## Selecting from germanium-doped crystals by substitution energy

Among 11 germanium-doped crystals, we looked for a substitution energy of 0.48 eV, within 0.05 eV. The substitution energy was computed with PBEsol in the unnamed code for one candidate at a time.

For each candidate, the change in volume per atom is known from earlier calculations, as shown in the following table.

```
candidate    crystal structure                      defect  change in volume (%)
CaFeP2O7                   P-1  Ge-doped, cell of 44 atoms                  1.47
AlIn3B2Sb6                C222  Ge-doped, cell of 24 atoms                 −2.11
Hf5Si3                P6_3/mcm  Ge-doped, cell of 48 atoms                  0.20
CdCu2SiS4               Pmn2_1  Ge-doped, cell of 32 atoms                  0.94
Ga3InP4                   Amm2  Ge-doped, cell of 32 atoms                  0.72
Al7AgPt5Ru2                 Cm  Ge-doped, cell of 45 atoms                  0.04
AlGa                        Pm  Ge-doped, cell of 32 atoms                  0.34
Al3Cu2                   P-3m1  Ge-doped, cell of 30 atoms                  0.86
AlGaPN                     R3m  Ge-doped, cell of 28 atoms                  2.08
BeSnAs2                  I-42d  Ge-doped, cell of 32 atoms                 −1.31
Cd2Si2As3P                  C2  Ge-doped, cell of 32 atoms                  0.98
```

We guided the choice by a trend seen in earlier results for germanium-doped crystals. Those with a larger change in volume per atom mostly show a higher substitution energy.

We began with Ge-doped CdCu2SiS4, which gives 0.91 eV.

To lower the result, we chose Ge-doped Al7AgPt5Ru2, whose change in volume per atom is smaller (0.04 %). This gives 0.48 eV.

The result lies within the tolerance. This crystal is the one sought for a target of 0.48 eV, found after two runs.